# Choosing from crystals of four elements on the basis of band gap

This entry seeks a crystal with a band gap of 2.729 eV, within 0.100 eV, among 8 crystals of four elements. Each candidate is calculated in turn with HSE06@PBE, using GPAW. Structural relaxation had been carried out earlier with PBE. The following table gives the known mean atomic mass of every candidate.

```
candidate   structure  mean atomic mass (u)
Ba3ZnP2Te      P4/mmm                 95.27
NaSnBr2Cl      P4/mmm                 67.39
Tl2CdSnTe4      I-42m                143.78
Ca4SnPbO8        P2/m                 43.87
Zr2SnPbO6      P4/mmm                 60.44
Mg4NbAlO8         I-4                 24.65
La2Y2N3F3          Pm                 55.46
CsNaICl           R3m                 79.56
```

The choice is guided by earlier results for crystals of four elements, in which a higher mean atomic mass is mostly accompanied by a smaller band gap. The first calculation, for Mg4NbAlO8, yields 5.164 eV. The value lies above the target, so CsNaICl, whose mean atomic mass of 79.56 u is higher, is calculated next, giving 4.415 eV. With the result above the target, Ba3ZnP2Te follows, having a mean atomic mass of 95.27 u, which is higher. Its result is 0.890 eV. The search ended without a match. On the results so far and the rule that guided the search, the wanted crystal should have a mean atomic mass between 79.56 u and 95.27 u, but none of the untried candidates falls within that range. The closest result was that of CsNaICl, at 4.415 eV.